The task is to find the shear strain between [110] and [001] at which AlP (zinc blende) has a mean nearest-neighbour distance of 2.3515 Å, to within 0.0010 Å, using calculations with r2SCAN in the unnamed plane-wave code. The set of possible settings is fixed: runs can be made at 0, +1.5, +3 and +4.5 %, but not at any other value.

Our first run is at +3 %, and it comes out at 2.3586 Å. The value lies above the target. Since one run does not show the direction, we try 0 % next, which gives 2.3723 Å. A linear estimate from the last two runs puts the target at roughly +4.6 %. The nearest setting available is +4.5 %, which gives 2.3521 Å. That is close enough to the target of 2.3515 Å, and the search stops after three runs.